The question here is at which strain along [11-20] under uniaxial stress the volume per atom of SnC (P6_3mc) reaches 15.786 Å³, to within 0.010 Å³. We answer it with PBEsol calculations in GPAW. Only the settings -1.6, -0.8, 0, +0.8 and +1.6 % are available for runs.

At 0 %, the first value obtained is 15.856 Å³.

The value so far is too high. Since stretching a crystal usually gives it more volume, the next run moves to -1.6 %, which gives 15.708 Å³.

From a straight line through the last two runs, the target should lie near -0.76 %. A run at -0.8 %, the nearest setting on offer, gives 15.782 Å³.

The result lies within the tolerance, which ends the search after three runs.